At which strain along [001] under uniaxial stress does CoIrSiGe (P2_1) reach a uniaxial stress of -0.791 GPa, within 0.100 GPa? Runs with r2SCAN in the unnamed plane-wave code answer this. The grid of settings is fixed at -2, -1, +1 and +2 %, so every run has to use one of these.

Run 1: +2 %, result 1.436 GPa.

Current result: too high. Because more stretching needs more tensile stress, -1 % is the setting to try next. The run gives -0.744 GPa.

Close enough to the target of -0.791 GPa. Search finished.